Calculations with PET-OMat-S in UPET serve to locate the pressure at which Si3C (R3m) reaches a lattice parameter c of 18.415 Å, within 0.040 Å. Only the settings 0, 5, 10, 15 and 20 GPa were available for the runs.

With the setting at 0 GPa, the first result is 17.621 Å. Starting at the edge of the range produced a result that was too low. The search therefore continues on the one remaining side with 10 GPa, for which the calculation gives 17.789 Å. Since the value moved toward the target without reaching it, the setting is pushed on to 15 GPa. The result is 18.148 Å. Drawing a straight line through the last two results puts the target at about 18.7 GPa. Of the available settings, 20 GPa is nearest, and it gives 18.435 Å. That result lies close enough to 18.415 Å, so no further run is needed.